We look for the biaxial strain in the (001) plane that brings the minimum direct gap of ZnTe (zinc blende) to 2.133 eV (tolerance 0.020 eV), calculating with HSE06 in VASP 6.6.1. Relaxation of the structures was done separately, with PBEsol. The available settings are -1.5, 0, +1.5 and +3 %, and no others.

The search begins at 0 %, with a result of 2.283 eV.

The value is above the target. To see which way the setting acts, we try +3 % and get 1.994 eV.

The linear estimate from the last two runs is about +1.6 %. The closest available setting is +1.5 %, and it gives 2.134 eV.

That is within the tolerance, so the search stops here.